**Which of the crystals of space group Cmcm has the wanted band gap**

Target: a band gap of 3.095 eV, within 0.090 eV. Candidates: 10 crystals of space group Cmcm. Each is calculated in turn with HSEsol, using VASP. Structures had been relaxed with r2SCAN before these calculations.

Known beforehand is the mean atomic mass of every candidate:

| candidate | mean atomic mass (u) |
|---|---|
| CsCu2Br3 | 83 |
| Ag2Se | 98 |
| CrAsO4 | 32 |
| Ag2S | 83 |
| CrPO4 | 24 |
| SiGe3 | 61 |
| Ge3Pb | 106 |
| Ag2Te | 114 |
| NaCu2Br3 | 65 |
| TlCu2Br3 | 95 |

Since earlier results for crystals of space group Cmcm mostly pair a higher mean atomic mass with a smaller band gap, the search is guided by the mean atomic mass.

1. Ag2S is calculated first and gives 2.108 eV.
2. The result is below the target. A lower mean atomic mass is needed, so SiGe3 (61 u) comes next and gives 0.910 eV.
3. SiGe3 moved the result away from the target, against the rule of thumb. So mean atomic mass is not all that counts. The search continues. To raise the result, the next crystal has a lower mean atomic mass: CrPO4, 24 u, giving 3.444 eV.
4. By a straight line through the last two points, the target lies near a mean atomic mass of 29 u. CrAsO4, with 32 u, comes closest and gives 3.047 eV.

This is the crystal sought, and the search stops here after four runs.